## Screening crystals that contain titanium for a target density of states near the Fermi level

Which of 8 crystals that contain titanium has a density of states near the Fermi level of 1.481 states/eV per atom, to within 0.040 states/eV per atom? The density of states near the Fermi level is calculated with PBEsol in Quantum ESPRESSO, one candidate at a time. Before these calculations were made, each structure was relaxed using LDA. We start from the following table, which gives the known mean atomic mass of each candidate.

| candidate | mean atomic mass (u) |
|---|---|
| TiIn2CoO6 (P-6m2) | 43.2 |
| TiMoN2 (P6_3/mmc) | 43.0 |
| TiAlCN (P4/mmm) | 25.2 |
| Ti5Nb3 (Pm) | 64.8 |
| TiMnPb2O6 (P4/mmm) | 61.3 |
| LaTiSi (I4_1md) | 71.6 |
| Zr2Ti3N5 (R-3m) | 39.6 |
| TiWO4 (I-4m2) | 49.3 |

Previous results for crystals that contain titanium suggest that a higher mean atomic mass generally accompanies a higher density of states near the Fermi level. The choice of candidate is guided by this.

The first candidate is Zr2Ti3N5, whose density of states near the Fermi level comes out at 0.380 states/eV per atom. Too low, so a higher mean atomic mass is wanted. We take Ti5Nb3 (64.8 u), which yields 1.198 states/eV per atom. To bring the value up, we move to LaTiSi, whose mean atomic mass of 71.6 u is higher. Its result is 1.477 states/eV per atom. This crystal is therefore the one we wanted, found after three runs.